Which of 13 crystals that contain antimony has a density of 5.330 g/cm³, within 0.100 g/cm³? To find out, we calculate the density with PBEsol in Quantum ESPRESSO 7.5 for one candidate after another.

Each candidate's mean atomic mass is known in advance and appears in the table below.

| candidate | mean atomic mass (u) |
|---|---|
| AlGaIn4Sb2As4 (P3m1) | 92 |
| Ga2SbP (R3m) | 73 |
| Al2GaSb2N (Cm) | 64 |
| InSb3Se2O4 (Amm2) | 70 |
| In3Sb2P (Imm2) | 103 |
| Ta3Sb (Pm-3n) | 166 |
| Al2GaInSb2As2 (Fmm2) | 79 |
| GaInSbP (R3m) | 84 |
| In2SbP (P-4m2) | 96 |
| Al5GaSb2P4 (Cm) | 48 |
| Al4SbAs2P (Cm) | 51 |
| CaCu2Sb2 (P-3m1) | 82 |
| AlGa3SbPN2 (Cm) | 52 |

Earlier results for crystals that contain antimony show that those with a higher mean atomic mass mostly have a higher density. This guides the choice of the next candidate. The search begins with In3Sb2P, and the result is 5.498 g/cm³. Since the result exceeds the target, the next choice is In2SbP, whose mean atomic mass of 96 u is lower. It yields 5.324 g/cm³. The search therefore ends with this crystal.